Matching a target c-axis phonon-limited resistivity at 300 K among crystals of space group P3m1

The aim is to find, among 10 crystals of space group P3m1, a crystal with a c-axis phonon-limited resistivity at 300 K of 18 μΩ cm within 1 μΩ cm. Candidates are calculated one after another with PBEsol in the unnamed plane-wave code. Below, the Drude plasma energy of each candidate is given as found in earlier calculations.

| candidate | Drude plasma energy (eV) |
|---|---|
| TaV2CN2 | 3.5 |
| NiAuPdSn | 4.8 |
| Hf2TiC2N | 5.0 |
| Al3CuIr | 5.1 |
| Ag2RhIr | 5.7 |
| In2Cu2Au | 6.8 |
| TaVC | 2.6 |
| Cu2RhIr | 5.8 |
| NiCuRu2 | 5.6 |
| AgAu | 8.4 |

Earlier results indicate that, for crystals of space group P3m1, the c-axis phonon-limited resistivity at 300 K is mostly lower where the Drude plasma energy is higher. The choice of candidates follows this pattern.

First in line is Ag2RhIr, with a calculated value of 16 μΩ cm.

This is too low, so a crystal with a lower Drude plasma energy is tried next: NiCuRu2, whose Drude plasma energy is 5.6 eV. It gives 17 μΩ cm.

That matches the target of 18 μΩ cm, so this is the crystal that was sought.